Here the aim was a band gap of 1.22 eV, within 0.06 eV, among 9 crystals of four elements. Each candidate was calculated in turn at the PBEsol+D3(BJ) level in GPAW. Each structure had been relaxed with PBEsol before the present calculations. The mean atomic mass of each candidate is already known and listed below.

```
candidate   structure  mean atomic mass (u)
Rb8GeSnS8       F-43m                    63
Al2Ga2As3P         Pm                    56
Cd2GeSnP4          P1                    68
AlGa2AsP2        Imm2                    51
Ga2In2Sb3P         Cm                    96
ZnBeCdTe3        P3m1                    95
Ga2InAsP2        Imm2                    65
AlSbP2Br2        P2/m                    62
ZnHgSeS          P3m1                    94
```

Guided by earlier results for crystals of four elements, candidates were chosen on the basis that a higher mean atomic mass mostly goes with a smaller band gap among them.

We began with Ga2InAsP2, whose band gap comes out as 0.72 eV. The result falls short of the target. Moving to a lower mean atomic mass, we calculated AlGa2AsP2 (51 u) and obtained 1.38 eV. Following the linear estimate of about 54 u for the mean atomic mass, the next candidate was Al2Ga2As3P (56 u), which yields 1.23 eV. The search among crystals stopped here, with the sought crystal identified after three runs.